### Finding the biaxial strain in the (0001) plane that gives Ni4Si3Ge (R3) the desired density

At which biaxial strain in the (0001) plane does the density of Ni4Si3Ge (R3) come to 6.960 g/cm³, within 0.020 g/cm³? The question was answered with PBEsol calculations carried out in VASP 6.6.1. Runs are available at -3, -1.5, 0, +1.5 and +3 % and at no other settings, which means the setting in question can only be one of these.

At 0 %, the first value obtained is 7.044 g/cm³. It is known that stretching a crystal usually lowers its density. With the current value too high, this pointed the search toward +1.5 %, and the run there gave 6.950 g/cm³. This satisfies the tolerance, and the search is complete.